The question considered here is at which strain along [110] under uniaxial stress the density of RuO2 (rutile) reaches 7.128 g/cm³, to within 0.005 g/cm³. It is answered by calculations with PBEsol in VASP. It should be understood that results can be obtained solely at 0, +0.75, +1.5 and +2.25 %.

The search begins at 0 %, where the value obtained is 7.161 g/cm³.

At this stage the result is too high. It is known that stretching a crystal usually lowers its density, and the search therefore moves to +1.5 %, where the value is 7.090 g/cm³.

According to a straight line through the last two points, the target lies at about +0.70 %. Of the available settings, +0.75 % is nearest. It yields 7.125 g/cm³.

The result is thus close enough to the target, and the search is complete after three runs.